We searched 10 crystals that contain titanium for a mean nearest-neighbour distance of 2.44 Å (tolerance 0.03 Å), calculating one candidate after another with PBE in GPAW. The candidates with their known mean atomic mass:

```
candidate,mean atomic mass (u)
TiCrC (R3m),37.29
TiVSi2Ge2 (F222),50.04
TiPt (CsCl type),121.47
Ti4CuPd (P4/mmm),60.24
Ti7V (P-6m2),48.25
Y2MgTiS6 (P-6m2),44.23
SrTi2SnSe6 (P4/mmm),77.59
BaSc2TiO6 (R32),37.11
TiAs (zinc blende),61.39
Ti3Mn (Cmmm),49.63
```

Among earlier results for crystals that contain titanium, those with a higher mean atomic mass mostly have a larger mean nearest-neighbour distance, which guides the choice here.

Starting with Ti7V, we obtain 2.83 Å. The result is above the target, so we moved to BaSc2TiO6, whose mean atomic mass is lower at 37.11 u. It gives 1.99 Å. Linearly, the target should lie at a mean atomic mass of about 43.08 u. The nearest remaining crystal is Y2MgTiS6 (44.23 u), which gives 2.51 Å. A straight line through the last two results puts the target at a mean atomic mass of about 43.27 u. Of those left, TiCrC comes nearest (37.29 u), and it gives 2.01 Å. The closest result was 2.51 Å, obtained for Y2MgTiS6. That is not close enough, as the results and the guiding rule indicate a mean atomic mass between 37.29 u and 44.23 u, and no candidate left untried lies in that range. The search therefore closes without a result.